The aim was to identify, among 10 films with (110) faces, a crystal whose electron affinity equals 4.163 eV to within 0.070 eV. Calculations at the PBEsol level were run with VASP 6.6.1 for one candidate at a time. The table below gives the band gap of each candidate, as obtained in earlier calculations.

| candidate | crystal structure | film | band gap (eV) |
|---|---|---|---|
| Si2N2O(110) | Cmc2_1 | 4.7 Å | 3.383 |
| GaP(110) | zinc blende | 13.5 Å | 0.838 |
| NaF(110) | rock salt | 9.8 Å | 4.962 |
| MgSnAs2(110) | I-42d | 4.3 Å | 1.256 |
| GaCuSe2(110) | I-42d | 9.9 Å | 1.020 |
| LiAlH4(110) | P-43m | 5.7 Å | 4.404 |
| TiO2(110) | I4_1/amd | 5.3 Å | 2.847 |
| Pb5Te2Se3(110) | C2/m | 8.3 Å | 0.892 |
| Sc4InN5(110) | I4/mmm | 4.5 Å | 1.083 |
| SrSnS2(110) | – | 8 Å, Sn at the surface | 0.965 |

Since, for films with (110) faces, a larger band gap has mostly been accompanied by a smaller electron affinity in earlier results, candidates are chosen with this in view.

The search was started with LiAlH4(110). Its electron affinity was found to be 2.583 eV. A result below the target was obtained, so MgSnAs2(110) was selected, having a smaller band gap of 1.256 eV. The calculation gave 4.196 eV. The target of 4.163 eV is thus met within the tolerance, and the search is concluded after two runs.